**Search over biaxial strain in the (001) plane for a wanted strain normal to the plane of ZnIn2Te4 (I-4)**

Sought: the biaxial strain in the (001) plane at which ZnIn2Te4 (I-4) has a strain normal to the plane of -1.45 %, within 0.20 %. Calculations with PET-MAD-S 1.6 in UPET. The available settings are limited to -1.6, -0.8, +0.8 and +1.6 %.

First run at +0.8 % gives -0.77 %. +1.6 % comes next, because the value is too high and a crystal that is stretched in a plane usually gets thinner across it. It yields -1.55 %. The search is complete after two runs, as this result lies within tolerance.